The share of Lu replaced by Hf is sought at which LuB2 (P6/mmm) has a Debye temperature of 619.4 K, to within 5.0 K. The Debye temperature is calculated with PET-OMAD-S using UPET. Calculations are available only at the following settings: 0, 33.3, 66.7 and 100 %.

The first run, at 0 %, gives 545.5 K. The first run used the extreme setting at one end of the available range, and its value was already too low. Only settings on one side of it could therefore raise the value, and the next run used 66.7 %, which gave 654.4 K. From a straight line through the two latest runs, the target lies at about 45 %. The nearest setting available is 33.3 %. It gives 616.6 K. The result agrees with the target of 619.4 K within the tolerance, so no further runs were made.

All runs are collected in the following table in the order of execution.

| share replaced (%) | elastic Debye temperature (K) |
|---|---|
| 0 | 545.5 |
| 66.7 | 654.4 |
| 33.3 | 616.6 |